## Screening crystals of two elements for a target transverse speed of sound

Among 8 crystals of two elements, one with a transverse speed of sound of 3.7 km/s ± 0.1 km/s is sought. Each candidate is calculated in turn, using r2SCAN+SOC in the unnamed code.

The mean atomic mass of each candidate is already known:

```
candidate   structure  mean atomic mass (u)
TiRu        CsCl type                  74.5
TiPd3      Cu3Au type                  91.8
CdSe         wurtzite                  95.7
SnTe        rock salt                 123.2
ReO3        ReO3 type                  58.6
CuAg             Pmmn                  85.7
TaIr3      Cu3Au type                 189.4
RuSi        CsCl type                  64.6
```

Earlier results for crystals of two elements show that those with a higher mean atomic mass mostly have a lower transverse speed of sound. This guides the choice of candidates.

The search begins with TiPd3, which gives 3.0 km/s.

The value is too low. RuSi, with a lower mean atomic mass of 64.6 u, comes next and gives 3.8 km/s.

This is the crystal that was sought. The search ends.